Calculations with SCAN in VASP 6.6.1 are used to find, among 13 crystals of two elements, a crystal with a maximum zone-centre phonon frequency without LO shift of 240.3 cm⁻¹, within 10.0 cm⁻¹. The candidates are treated one at a time.

Each candidate is listed below together with its mean atomic mass, which is already known.

| candidate | mean atomic mass (u) |
|---|---|
| SiSn (P-6m2) | 73.40 |
| ZnTe (zinc blende) | 96.49 |
| GaAs (zinc blende) | 72.32 |
| NbV (CsCl type) | 71.92 |
| CoSi (CsCl type) | 43.51 |
| BaCd (CsCl type) | 124.87 |
| BeTe (zinc blende) | 68.31 |
| GaSb (zinc blende) | 95.74 |
| SrHg (CsCl type) | 144.11 |
| NiSi (CsCl type) | 43.39 |
| CdS (zinc blende) | 72.23 |
| AlN (rock salt) | 20.49 |
| Cu2O (Pn-3m) | 47.70 |

As earlier results for crystals of two elements show, those with a higher mean atomic mass mostly have a lower maximum zone-centre phonon frequency without LO shift, and this relationship informs the order in which candidates are examined.

The search begins with AlN, for which the calculation gives 470.8 cm⁻¹. The result is above the target, which points to a crystal with a higher mean atomic mass. For BeTe, with a mean atomic mass of 68.31 u, the value obtained is 468.4 cm⁻¹. To lower the result, a candidate with a higher mean atomic mass is selected, namely BaCd (124.87 u). It yields 98.5 cm⁻¹. Linear estimation from the two latest results indicates a mean atomic mass of about 103.19 u. Of those remaining, ZnTe (96.49 u) is the nearest, and it gives 182.8 cm⁻¹. A straight line through the last two results places the target at a mean atomic mass of about 77.13 u. Of the remaining candidates, SiSn comes nearest, with 73.40 u, and it gives 454.5 cm⁻¹. Drawing a straight line through the two most recent results, the target corresponds to a mean atomic mass of roughly 91.60 u. Among the candidates left, GaSb, with 95.74 u, lies closest, and its calculation gives 206.4 cm⁻¹. None of the untried candidates has a mean atomic mass between 73.40 u and 95.74 u, which is the range that the results and the guiding rule indicate for the wanted crystal. The search is therefore closed without a result. The nearest value obtained was 206.4 cm⁻¹, for GaSb.